**A search of crystals that contain niobium for a given effective hole mass**

Target: an effective hole mass of 1.5 mₑ, within 0.1 mₑ, among 13 crystals that contain niobium. Method: SCAN in VASP 6.6.1, one candidate per run. Earlier calculations give the band gap for every candidate, as the following table shows.

```
candidate   structure  band gap (eV)
Nb2Pb4O9        P-3m1          2.603
LiTaNbHO6          R3          3.305
NbAg3Se4        P-43m          1.565
NaNbN2           R-3m          1.093
NbGeAsO6         P312          1.142
NaLiTaNbO6         R3          3.716
Nb2MoO8          Cmm2          1.632
SrNbAsO6         P312          2.680
LaNbO4           Cmmm          2.408
NbAu3Se4        P-43m          0.555
BaNbAsO6         P312          2.464
ScNbO4           Cmmm          2.550
TaNbO5         Pmn2_1          2.698
```

In earlier results for crystals that contain niobium, those with a larger band gap mostly also had a larger effective hole mass. This trend is used to decide which candidate to try next.

LiTaNbHO6 is calculated first, and its effective hole mass is 1.7 mₑ. The result lies above the target, which points to a smaller band gap. The next candidate is TaNbO5, with 2.698 eV, and it gives 2.2 mₑ. The rule of thumb fails for TaNbO5, whose result moved away from the target. The band gap is not all that counts, and further candidates are tried. Because the last result exceeds the target, LaNbO4 is taken next for its smaller band gap of 2.408 eV. Its result is 1.3 mₑ. A straight line through the last two results puts the target at a band gap of about 2.472 eV. Of the remaining candidates, BaNbAsO6 comes nearest (2.464 eV), and it gives 1.5 mₑ. This crystal is the one that was looked for, so the search ends here.